### A wanted Young's modulus for InAs (zinc blende) by adjusting the share of As replaced by Sb

Sought: the share of As replaced by Sb that brings the Young's modulus of InAs (zinc blende) to 57 GPa, within 1 GPa. Each run uses PBEsol in VASP 6.6.1. Runs are restricted to 0, 25, 50, 75 and 100 %, and the search is confined to these settings.

A first run at 100 % yields 51 GPa. The first run used the setting at one end of the range, and its result was too low. Only settings on one side remain, so the next run used 50 %, which gave 57 GPa. That result is within the tolerance, and the search stops after two runs.